# The lattice parameter c of Be (hcp) as a function of share of Be replaced by Mg

Using PBEsol in VASP, we search for the share of Be replaced by Mg that gives Be (hcp) a lattice parameter c of 3.59 Å, within a tolerance of 0.06 Å. Calculations can be done at 0, 12.5, 50, 75 and 100 % and at no other settings.

We start at 100 % and get 5.12 Å. We started at the edge of the range and landed too high. From here the search can only go one way, so we try 75 %. This gives 4.67 Å. From a linear estimate, the target should lie near 15 %. The closest setting available is 12.5 %, giving 3.71 Å. A linear estimate from the last two points puts the target near 5 %, so we run at 0 %, the closest setting, and get 3.57 Å. That is within the tolerance, so the search ends here after four runs.

All runs so far, listed in the order they were done:

| share replaced (%) | c (Å) |
|---|---|
| 100 | 5.12 |
| 75 | 4.67 |
| 12.5 | 3.71 |
| 0 | 3.57 |